Searching crystals that contain titanium for a chosen volume per atom

Which of these 14 crystals that contain titanium reaches a volume per atom of 9.4 Å³? A miss of up to 0.5 Å³ is allowed. We compute the volume per atom of one candidate after another, using MACE-MPA-0+D3(BJ) in MACE 0.3.16. The known values of mean atomic mass for the candidates are as follows.

<table>
<tr><th>candidate</th><th>mean atomic mass (u)</th></tr>
<tr><td>TiSn2Se3S3 (P3m1)</td><td>68.71</td></tr>
<tr><td>ZrTiO4 (P4/nbm)</td><td>33.85</td></tr>
<tr><td>Ba2Ti3PbO9 (P-3m1)</td><td>51.30</td></tr>
<tr><td>Y2TiSnO6 (R32)</td><td>44.04</td></tr>
<tr><td>TiSn2Pb3O9 (Pm)</td><td>70.06</td></tr>
<tr><td>Zr3Hf3Ti2O16 (C2)</td><td>48.37</td></tr>
<tr><td>Sr2ZrTiO6 (Fm-3m)</td><td>41.03</td></tr>
<tr><td>BaCaTi2O6 (Imm2)</td><td>36.91</td></tr>
<tr><td>Mg4HfTiSe8 (P222_1)</td><td>68.24</td></tr>
<tr><td>Hf3TiO8 (P-43m)</td><td>59.28</td></tr>
<tr><td>TiSiC2 (P6_3mc)</td><td>24.99</td></tr>
<tr><td>Ti4Co4Sb3As (P-43m)</td><td>72.28</td></tr>
<tr><td>Li8TiO6 (P6_3cm)</td><td>13.29</td></tr>
<tr><td>HfTi2VO8 (Pmm2)</td><td>37.76</td></tr>
</table>

Earlier results for crystals that contain titanium show a pattern. Those with a higher mean atomic mass mostly have a larger volume per atom. This guides our choice.

Start with TiSiC2. The calculated volume per atom is 11.5 Å³.

A lower mean atomic mass should bring the value down. So we try Li8TiO6, at 13.29 u. The result is 9.5 Å³.

Li8TiO6 meets the target with 9.5 Å³. The search took two runs.